# Locating a prescribed effective hole mass within crystals that contain lead

This section searches 9 crystals that contain lead for an effective hole mass of 0.9 mₑ, with a tolerance of 0.1 mₑ. The calculations use PBEsol in VASP and proceed candidate by candidate. Before these calculations, the structures were relaxed with PBE. The minimum direct gap of each candidate has been calculated before. The table that follows reports these results.

| candidate | minimum direct gap (eV) |
|---|---|
| LiPbIO (C2/m) | 2.421 |
| MgPbSeS (P3m1) | 1.127 |
| TiSiPb2O6 (P4/mmm) | 1.483 |
| SnPb2S4 (Ama2) | 1.736 |
| Nb2PbO6 (R3) | 2.691 |
| La2HfPbO6 (R-3) | 2.681 |
| ZrSn2PbO6 (P4/mmm) | 1.330 |
| HfPbO2F2 (R3m) | 3.491 |
| CdPbSeS (R3m) | 0.825 |

For crystals that contain lead, previous results link the two properties. A larger minimum direct gap usually comes with a larger effective hole mass. This guides the choice. For Nb2PbO6, the first candidate, the calculation yields 2.2 mₑ. Since the value is too high, the next candidate should have a smaller minimum direct gap. For SnPb2S4 (1.736 eV), the result is 0.9 mₑ. The tolerance is satisfied. The search ends with this crystal.